Problem: at which pressure does the volume per atom of Sr2TiSnO6 (P4/mmm) reach 12.285 Å³, to within 0.020 Å³? We answer this with PBEsol calculations in VASP. Keep in mind that calculations are available only at 0, 2.5, 5 and 7.5 GPa, so the answer has to be one of these settings.

The calculation at 7.5 GPa comes out at 12.126 Å³. So far the result is too low. Recall that pressure lowers the volume per atom. Following that, we try 2.5 GPa next and obtain 12.446 Å³. A straight line through the last two runs reaches the target at about 5.0 GPa. The nearest available setting is 5 GPa, which gives 12.281 Å³. The result lies within the tolerance, and we are done.